At what strain along [100] under uniaxial stress does the band gap of AgGaS2 (I-42d) come to 1.356 eV, within 0.001 eV? To find out, calculations were run with SOGGA11 in VASP. Calculations are available only at the settings 0, +1, +2 and +3 %.

A first calculation at 0 % gives a value of 1.223 eV.

The result of the first run, made at an end of the range, is too low. Only settings on one side are left, and +1 % comes next, giving 1.356 eV.

This is close enough to the target of 1.356 eV, and the search stops.